Using GPAW 26.7.0 at the PBE0@PBE level, we searched for the strain along [1-100] under uniaxial stress giving AlGa2InO6 (R3) a band gap of 4.61 eV, within 0.01 eV. The geometries used here come from an earlier relaxation with PBE. The settings open to us are limited to 0, +1, +2 and +3 %.

A first calculation at 0 % yields 4.66 eV.

Starting from an extreme setting gave a value above the target. That leaves only the settings on one side, and +1 % comes next, at 4.61 eV. This is close enough to 4.61 eV, and the search ends after two runs.